## Finding the shear strain between [001] and [110] at which RbBr (CsCl type) attains a chosen maximum zone-centre phonon frequency without LO shift

At what shear strain between [001] and [110] does RbBr (CsCl type) reach a maximum zone-centre phonon frequency without LO shift of 95.43 cm⁻¹, within 1.00 cm⁻¹? I addressed this with a series of LDA calculations in Quantum ESPRESSO 7.5. Calculations can be carried out only at the following settings: 0, +2.25, +4.5 and +6.75 %.

The first run, at 0 %, gave 89.22 cm⁻¹.

My first run, at an end of the range of settings, fell short of the target. With every remaining setting on one side of it, I continued with +4.5 % and obtained 102.72 cm⁻¹.

A straight line through the last two runs reaches the target at about +2.1 %. The nearest available setting is +2.25 %, which gave 95.77 cm⁻¹.

With this value inside the tolerance, I stopped the search after three runs in total.

For reference, I give every run in the following table, in the order in which it was performed.

| strain (%) | max. phonon at Γ, no LO shift (cm⁻¹) |
|---|---|
| 0 | 89.22 |
| 4.5 | 102.72 |
| 2.25 | 95.77 |